### Screening crystals that contain magnesium by band gap

This section describes a search over 9 crystals that contain magnesium. The target is a band gap of 1.68 eV, with a tolerance of 0.10 eV, and each band gap is computed with PBE in FLEUR, one candidate at a time. All structures used here were first relaxed with PBEsol. We start from the known mean atomic mass of each candidate, listed here.

| candidate | structure | mean atomic mass (u) |
|---|---|---|
| LuMgAlO4 | I4mm | 41.46 |
| Mg2ZnCdTe4 | P3m1 | 92.10 |
| MgZnTe2 | P-4m2 | 86.22 |
| MgZn2Se3 | Immm | 65.33 |
| MgAg3C | Pm-3m | 71.99 |
| MgZn2O3 | I-4m2 | 33.84 |
| Mg3TeO6 | R-3 | 29.65 |
| MgS | NiAs type | 28.18 |
| MgSe | wurtzite | 51.64 |

In crystals that contain magnesium, as earlier results show, the band gap mostly decreases as the mean atomic mass becomes higher. This served as our guide in the search.

The first candidate is MgZn2Se3, and its band gap comes out as 0.00 eV.

The result is below the target. We therefore pick Mg3TeO6, whose mean atomic mass is lower at 29.65 u, and obtain 3.18 eV.

A straight-line estimate through the latest two results gives a mean atomic mass of about 46.48 u. Of the candidates not yet calculated, LuMgAlO4 lies nearest, at 41.46 u, and yields 1.60 eV.

This crystal therefore meets the requirement, which completes the search after three runs.